Aim: find the pressure at which Mg6Sb3As (R-3m) has a change in volume per atom of -4.33 % (tolerance 0.30 %). Method: TPSS, run in VASP 6.6.1. Possible settings for the runs: 1, 2, 3 and 4 GPa only.

At 1 GPa the result is -2.24 %.

An end setting was used first and its value is too high. Only one side is left to search, and 2 GPa comes next, with -4.24 %. Inside the tolerance, so search finished. Total: two runs.